# Screening films with (10-10) faces by surface energy

Among 10 films with (10-10) faces I want to find one with a surface energy of 0.759 J/m², within 0.040 J/m². The surface energy is computed with PBE in VASP for one candidate after another. I start from the mean nearest-neighbour distance of the candidates, which is known from earlier calculations:

```
candidate       crystal structure    film  mean nearest-neighbour distance (Å)
CrAgO2(10-10)                R-3m   5.2 Å                                 1.92
Ag(10-10)                P6_3/mmc   7.6 Å                                 2.89
AuPdSn2(10-10)              P-3m1  14.6 Å                                 2.76
ZnPtSn2(10-10)              P-3m1   7.6 Å                                 2.67
MgSiP2(10-10)                R-3m   7.1 Å                                 2.38
InTl(10-10)                  R-3m   6.0 Å                                 3.15
Mg5Au(10-10)                  R32   6.2 Å                                 2.77
CuSe(10-10)             NiAs type   6.7 Å                                 2.52
LiAg(10-10)                  R-3m   5.9 Å                                 2.70
CoRu(10-10)                 P-3m1   6.9 Å                                 2.48
```

Among films with (10-10) faces, a larger mean nearest-neighbour distance has mostly gone with a lower surface energy in earlier results, so I let that steer the search. To begin, I calculate CoRu(10-10) and obtain a surface energy of 2.414 J/m². Too high, then. I move to InTl(10-10), whose mean nearest-neighbour distance is larger at 3.15 Å, and get 0.249 J/m². Drawing a straight line through the two latest points, I expect the target at a mean nearest-neighbour distance of about 2.99 Å. I take Ag(10-10), at 2.89 Å, the nearest one left, and obtain 0.759 J/m². The result lies within the tolerance of the target, which makes this the crystal I wanted.